Finding a set elastic constant C13 among crystals of space group P-4m2

Task: among 12 crystals of space group P-4m2, find one with an elastic constant C13 of 57.55 GPa, within 4.00 GPa. Method: PET-MAD-S 1.6. Program: UPET. One candidate per run. Earlier calculations give the volume per atom of each candidate. The table lists them.

```
candidate   volume per atom (Å³)
Al3BSb4                   26.443
MgHgSe2                   27.995
GaAlP2                    20.393
TiSiC2                    11.679
GePb3                     36.632
GaBP2                     15.583
TaW7                      16.416
AlInAs2                   25.513
RbMgInP2                  30.724
CsYCdN2                   24.939
Nb2CuAuSi4                14.836
YGaN2                     14.559
```

Earlier data on crystals of space group P-4m2: volume per atom and elastic constant C13 mostly move in opposite directions. So a larger volume per atom points to a lower elastic constant C13. This guides the selection.

1. First candidate: MgHgSe2. Its elastic constant C13 comes out at 40.26 GPa.
2. This is too low. The next choice is CsYCdN2, whose volume per atom is smaller, at 24.939 Å³. It gives 12.12 GPa.
3. CsYCdN2 moved the value away from the target, against the rule of thumb. The volume per atom alone does not decide the result. The search continues. We need a higher value and therefore a smaller volume per atom. The next candidate, GaBP2 (15.583 Å³), yields 71.58 GPa.
4. A linear estimate places the target near a volume per atom of 17.791 Å³. The next candidate is TaW7 (16.416 Å³), the closest of those remaining, with a result of 121.77 GPa.
5. This step went away from the target, although the rule of thumb said otherwise. So the volume per atom does not explain everything. TaW7 is set aside, and the search continues. Since the result was too high, the search moved to GaAlP2, a crystal with a larger volume per atom of 20.393 Å³. Its value was 58.00 GPa.

GaAlP2 gives 58.00 GPa. This meets the target of 57.55 GPa, after five runs.